Which of 10 films that contain silicon has a work function of 4.22 eV, within 0.03 eV? I calculate the work function with PBEsol in VASP 6.6.1, one candidate at a time. For each candidate, the mean nearest-neighbour distance is known from earlier calculations and is given here.

| candidate | crystal structure | film | mean nearest-neighbour distance (Å) |
|---|---|---|---|
| Ru2SiGe(110) | P4/mmm | 6.3 Å | 2.49 |
| HfCoNiSi2(010) | C2/m | 5.5 Å | 2.31 |
| BeGaFe2Ni2Si2(110) | – | 8 Å, Ga at the surface | 2.30 |
| Si4GeC(010) | Imm2 | 3.7 Å | 2.20 |
| Lu2Al2SiGe(100) | Imm2 | 4.0 Å | 2.61 |
| NiPdSiGe(010) | Pmc2_1 | 11.8 Å | 2.35 |
| Ti2WSi6(100) | C2/m | 8.1 Å | 2.49 |
| NbReSi(10-10) | P-62m | 17.7 Å | 2.51 |
| Ni4SiGe(100) | Pmn2_1 | 5.6 Å | 2.31 |
| TiNiSi2(100) | Pmmn | 7.7 Å | 2.33 |

Within films that contain silicon, the earlier data show that a larger mean nearest-neighbour distance usually means a smaller work function. This guides which crystal I look at next.

First I calculate TiNiSi2(100), which gives 4.64 eV.

To bring the value down, I go to a crystal with a larger mean nearest-neighbour distance: Ti2WSi6(100) (2.49 Å). It gives 4.24 eV.

I have found a match: Ti2WSi6(100) gives 4.24 eV, which meets the target. This took two runs.